**Finding the biaxial strain in its plane that gives ZrNCl (single layer) a chosen electron affinity**

We want the biaxial strain in its plane at which ZrNCl (single layer) has an electron affinity of 4.71 eV. A deviation of up to 0.04 eV is acceptable. The calculations use WC in SIESTA. Only the settings -2.4, -1.2, 0, +1.2 and +2.4 % are open to us.

The starting point is 0 %. There the value is 4.56 eV. The value lies below the target. One point does not fix the direction. So we try +2.4 % next, which gives 4.92 eV. By a linear estimate, the target lies at about +1.0 %. The nearest setting available is +1.2 %, which yields 4.74 eV. That result is close enough to the target of 4.71 eV. The search stops here.

For reference, the next table gathers all of these runs in the order in which they were done.

| strain (%) | electron affinity (eV) |
|---|---|
| 0 | 4.56 |
| 2.4 | 4.92 |
| 1.2 | 4.74 |